**Crystals that contain nitrogen screened for a prescribed formation energy**

From a set of 14 crystals that contain nitrogen, a crystal with a formation energy of -0.340 eV/atom, allowing a deviation of 0.070 eV/atom, is to be found. Each candidate is calculated individually in CP2K at the LDA level.

Below, each candidate is listed with its volume per atom from earlier calculations.

```
candidate           volume per atom (Å³)
AlGaIn2AsN3 (Amm2)                 15.52
In2PN (R-3m)                       16.12
TiAlN2 (P4/mmm)                     8.70
Ga3Sb2As2N3 (R3m)                  16.29
YScIn2N4 (R-3m)                    12.35
Al3Ga2InN6 (Cm)                    11.30
GaIn3N4 (P-43m)                    14.17
AlBN2 (C2/m)                       10.42
Y3AlInN5 (R3m)                     12.46
AlSbPN (P3m1)                      18.27
YScBN3 (I4mm)                      11.31
Sc4CN3 (Pm-3m)                     11.17
Ti2N (I4_1/amd)                    12.04
Y2Sc5AlN8 (C222)                   11.44
```

In earlier results for crystals that contain nitrogen, the formation energy is mostly higher when the volume per atom is larger. The selection of candidates is based on this.

The search starts with Al3Ga2InN6, which gives -1.147 eV/atom. A larger volume per atom is sought in the next candidate because the last result lies below the target. This leads to GaIn3N4, with 14.17 Å³, which gives -0.318 eV/atom. The search ends here, since this crystal reaches the target of -0.340 eV/atom within the tolerance after two runs.